The aim is to find the biaxial strain in its plane at which the band gap of BN (single layer) reaches 4.59 eV, within 0.01 eV. This is determined by calculations with PBEsol in Quantum ESPRESSO 7.5. Of all conceivable settings, runs are possible only at -0.75, 0, +0.75 and +1.5 %.

The search was started at 0 %, where a value of 4.65 eV was obtained. A value above the target was obtained, and one run alone gives no direction, so +0.75 % was tried next, with the result 4.59 eV. The target of 4.59 eV is thereby met within the tolerance, and the search was stopped.